## Finding the biaxial strain in the (010) plane that gives CaSO4 (Cmcm) a chosen electronic permittivity

For CaSO4 (Cmcm), we search for the biaxial strain in the (010) plane that gives an electronic permittivity of 2.830 within 0.005. The calculations use PBEsol in VASP 6.6.1. Calculations are possible at -4.5, -3, -1.5 and 0 % and at no intermediate or further settings.

A first calculation at 0 % gives 2.743.

A first result below the target at the outermost setting leaves only one direction open. The search therefore turns to −1.5 % and finds 2.773.

A straight line through the two latest results crosses the target near −4.3 %. We therefore calculate at −4.5 %, the nearest setting, and get 2.833.

This is close enough to the target of 2.830, which ends the search after three runs.